For NbC (rock salt), the biaxial strain in the (001) plane is varied until the mean nearest-neighbour distance is 2.2372 Å within 0.0010 Å. All runs use PET-OMat-S in UPET. The settings open to calculation are 0, +0.75, +1.5 and +2.25 %, and no others.

A first run at 0 % yields 2.2523 Å. The result of the first run, made at an end of the range, is too high. Only settings on one side are left, and +1.5 % comes next, giving 2.2376 Å. That is close enough to the target, so the search stops here.